We now seek, among 10 crystals of space group R3m that contain phosphorus, a crystal with a minimum direct gap of 0.7 eV, allowing 0.1 eV. The minimum direct gap is obtained with PBE+D3(BJ) in GPAW 26.7.0 for one candidate after another.

We begin from the formation energy of the candidates, available from earlier calculations and listed below.

| candidate | formation energy (eV/atom) |
|---|---|
| CaMgPCl | −1.4699 |
| In2PCl | −0.2838 |
| In2PBr | −0.2398 |
| Zn2PI | −0.3551 |
| In2PI | −0.1696 |
| LiInPCl | −0.8088 |
| SnPbSbP | 0.1374 |
| CaMgPBr | −1.3954 |
| LuTlPI | −1.0373 |
| LiInPI | −0.6301 |

For crystals of space group R3m that contain phosphorus, previous results indicate that the formation energy and the minimum direct gap tend to move in opposite directions, those with a higher formation energy mostly having a smaller minimum direct gap. We use this to pick candidates.

The first candidate is CaMgPCl, whose minimum direct gap comes out as 2.0 eV.

To bring the value down, we move to a higher formation energy and take In2PI, at −0.1696 eV/atom. The calculation gives 1.2 eV.

This is too high, so the next candidate should have a higher formation energy: SnPbSbP, with a formation energy of 0.1374 eV/atom. It gives 0.7 eV.

With this, the crystal that matches the target of 0.7 eV has been found.